ZnAu2GeS4 (I-42m): density as controlled by pressure

Using PBEsol in GPAW 26.7.0, the pressure was adjusted from run to run to bring the density of ZnAu2GeS4 (I-42m) to 6.68 g/cm³, within 0.02 g/cm³. The available settings are limited to 0, 1.5, 3, 4.5 and 6 GPa.

Run 1 is at 0 GPa and gives 6.55 g/cm³. The value so far is too low. Since pressure raises the density, the next run used 3 GPa, which gave 6.79 g/cm³.

A straight line through the last two runs reaches the target at about 1.6 GPa. The nearest available setting is 1.5 GPa, which gives 6.68 g/cm³. The result falls within the tolerance, which completes the search.